Target: a minimum direct gap of 2.46 eV for As2Se3 (single layer), within 0.01 eV. The strain along a shortest lattice vector under uniaxial stress is varied in HSE06@PBE runs with GPAW 26.7.0. The structures were relaxed beforehand with PBEsol, a different method. Calculations can be done at -1.6, -0.8, 0, +0.8 and +1.6 % and at no other settings.

At 0 %, the first run gives 2.42 eV. Too low. One run gives no direction, so the second is at +0.8 %, giving 2.46 eV. The target, 2.46 eV, is reached within tolerance, so the search ends here after two runs.